The target is a band gap of 2.058 eV ± 0.020 eV for BaCaTi2O6 (Pmm2). The required biaxial strain in the (100) plane is found from PBEsol runs in the unnamed code. Calculations are available only at -2.4, -1.2, 0, +1.2 and +2.4 %.

We begin at 0 % and obtain 2.155 eV. The result lies above the target. To find the direction, we calculate at +1.2 % and obtain 2.265 eV. A straight line through the last two runs reaches the target at about −1.1 %. The nearest available setting, −1.2 %, gives 2.059 eV. This satisfies the tolerance, and the search is complete after three runs.